At which strain along [001] under uniaxial stress does SrTe (rock salt) reach a band gap of 1.732 eV, within 0.006 eV? We settle this with PW91 calculations done in GPAW. The setup allows runs at -3, -2, -1 and 0 % only, and nothing in between.

The first run, at 0 %, gives 1.804 eV. The first run already used the setting at the end of the range, and its value came out too high. Only settings on one side remain, so the next run used −1 %, which gave 1.777 eV.

Drawing a straight line through the last two results puts the target at roughly −2.7 %. The next run was therefore at −3 %, the nearest available setting, and gives 1.715 eV. A straight line through the last two runs reaches the target at about −2.5 %. The nearest setting available is −2 %, and it gives 1.747 eV. Settings −3 % and −2 % sit next to each other and their results enclose the target of 1.732 eV. Neither is close enough to count. The nearer one is −2 %, which gave 1.747 eV. Drawing a straight line between the two results, the target would be met at roughly −2.5 %.